For Mg2HgTe2Se (I-4m2), the question is which biaxial strain in the (001) plane brings the minimum direct gap to 1.585 eV within 0.002 eV. Calculations with HSE06@PBE in GPAW 26.7.0 were used to find out. All structures had first been relaxed with PBEsol, and these relaxed structures were then used for the calculations. Because the available runs cover just 0, +1.2, +2.4 and +3.6 %, the question can only be answered to the resolution of these settings.

At 0 %, the first calculation gives 1.590 eV. The first run used the setting at one end of the available range, and the value it gave was too high. This meant that only the settings on one side of it were left to try, so the next run used +1.2 %, which gave 1.585 eV. The result is within the tolerance of the target, so the search finished after two runs.